### On the dependence of the density of LiInO2 (I4_1/amd) on pressure

At which pressure does the density of LiInO2 (I4_1/amd) reach 6.4 g/cm³, within 0.1 g/cm³? Calculations with PBEsol in VASP are used to answer this. Calculations are available at 0, 5, 10 and 20 GPa and at no other settings.

At 0 GPa, the starting point, the result is 5.9 g/cm³. It is known that pressure raises the density. Given a value that is too low, the search turns to 10 GPa, where the result is 6.4 g/cm³. That is close enough to the target of 6.4 g/cm³, so no further run is needed.